### Finding the crystal among crystals with the wurtzite structure with the wanted band gap

We have 12 crystals with the wurtzite structure and want one whose band gap is 0.98 eV, give or take 0.07 eV. The band gap is calculated with PBEsol in Elk 10.4.9, one candidate at a time. For the geometry, we relied on structures relaxed earlier with PBE.

Below is the mean atomic mass for every candidate, known before the search starts.

| candidate | mean atomic mass (u) |
|---|---|
| ZnS | 48.7 |
| CdSe | 95.7 |
| CdS | 72.2 |
| CuCl | 49.5 |
| InP | 72.9 |
| AlSb | 74.4 |
| InSb | 118.3 |
| HgS | 116.3 |
| GaN | 41.9 |
| GaP | 50.3 |
| HgSe | 139.8 |
| GeSn | 95.7 |

Previous calculations on crystals with the wurtzite structure show a pattern: where the mean atomic mass is higher, the band gap is mostly smaller. This steers our choice.

The first candidate is AlSb, and it gives 0.90 eV.

That is too low, so we moved to a crystal with a lower mean atomic mass: CdS, at 72.2 u. It gives 0.97 eV.

This meets the target: CdS comes out at 0.97 eV, after two runs.